Which of 11 crystals of two elements has a density of 2.2 g/cm³, within 0.3 g/cm³? We calculated the density for one candidate at a time with PW91 in VASP 6.6.1. For all candidates the mean atomic mass is already available:

| candidate | structure | mean atomic mass (u) |
|---|---|---|
| IrSn2 | fluorite | 143 |
| GaP | wurtzite | 50 |
| ZnS | wurtzite | 49 |
| CaNi2 | cubic Laves | 52 |
| TiC | WC type | 30 |
| CsMg3 | Pmm2 | 51 |
| LaTe | rock salt | 133 |
| GaN | wurtzite | 42 |
| Eu2O3 | P-3m1 | 70 |
| TiPt | CsCl type | 121 |
| SnSe2 | CdI2 type | 92 |

Going by earlier results for crystals of two elements, candidates with a higher mean atomic mass should mostly have a higher density, so the choice is made on that basis. We began with SnSe2, which gives 5.2 g/cm³. Above the target, hence a lower mean atomic mass: CsMg3, with 51 u, gives 2.2 g/cm³. This is the crystal sought, so the search ends here.